The question here is which biaxial strain in the (001) plane brings the minimum direct gap of MgZnO2 (P4/mmm) to 2.86 eV, within 0.01 eV. I ran WC in Quantum ESPRESSO to find it. The available runs cover -0.75, 0, +0.75 and +1.5 % and nothing in between.

At 0 % the result is 2.79 eV. That is too low, and one run does not tell me which way to go, so I try +0.75 % next. It gives 2.72 eV.

Drawing a straight line through the last two results puts the target at about -0.75 %. At -0.75 %, the nearest setting I can use, the result is 2.86 eV. That is close enough, so no further runs were needed.